**Finding the strain along [100] under uniaxial stress at which VMo3Te4Se4 (Cm) reaches a target volume per atom**

The aim is the strain along [100] under uniaxial stress at which VMo3Te4Se4 (Cm) has a volume per atom of 22.825 Å³, to within 0.010 Å³. Calculations use rev-vdW-DF2 in VASP. Runs are restricted to -0.5, 0, +0.5 and +1 %, and the search is confined to these settings.

The search begins at 0 %, with a result of 22.656 Å³. It is known that stretching a crystal usually gives it more volume. Because the current value is too low, the next run used +0.5 % and obtained 22.743 Å³. A linear estimate puts the target at roughly +0.97 %, so the next run is at +1 %, the closest setting. It gives 22.831 Å³. That result is within the tolerance, and the search stops after three runs.